**The volume per atom of Cd4Se3S (Pm-3m) as the biaxial strain in the (001) plane is varied**

Our question concerns Cd4Se3S (Pm-3m): what biaxial strain in the (001) plane brings its volume per atom to 21.6 Å³, give or take 0.1 Å³? To find out, we run LDA calculations in CP2K. For this task, the runs have been set up at -1, 0, +1 and +2 % and at no other settings.

As a starting point we take 0 %, and the result is 21.3 Å³.

Our current result is too low, and we know that stretching a crystal usually gives it more volume. This tells us which side of the range to search, and the next run, with +1 %, gives 21.6 Å³. Since the value now falls within the tolerance, no further runs are needed, and the search finishes after two runs.